In this section I look among 14 crystals of space group I4/mmm for one whose Debye temperature is 100 K, to within 20 K. Each candidate was calculated in turn with PBE, using the unnamed plane-wave code.

Earlier calculations provide the mean nearest-neighbour distance of every candidate, and I collect them here.

```
candidate	mean nearest-neighbour distance (Å)
BaMnBiP	2.89
Cs2Pb2I5Br	3.39
Fe4Co3Ni	2.46
ZrAl3	2.84
Ti2N2O	1.89
SnPb6Se7	3.08
BaMnBiAs	2.96
Sc3AlN4	2.16
BaMnBiSb	3.09
Hf3CN2	2.27
Sc4InN5	2.24
MnSi2	2.43
Ba3V2O7	2.16
Zr2N2O	2.05
```

In earlier results for crystals of space group I4/mmm, the mean nearest-neighbour distance and the Debye temperature have mostly moved in opposite directions, a larger mean nearest-neighbour distance going with a lower Debye temperature. I follow this trend in picking the next candidate.

The search starts with Zr2N2O. Its Debye temperature is 392 K. Too high. The next choice is therefore MnSi2, with a larger mean nearest-neighbour distance of 2.43 Å. Its result is 708 K. With MnSi2 the value went the wrong way, against the expected tendency. Clearly the mean nearest-neighbour distance does not settle the matter alone, and the search goes on. As the value is too high, I went on to Cs2Pb2I5Br, whose mean nearest-neighbour distance of 3.39 Å is larger. The calculation gives 110 K. The search is over: this is the crystal that meets the target of 100 K.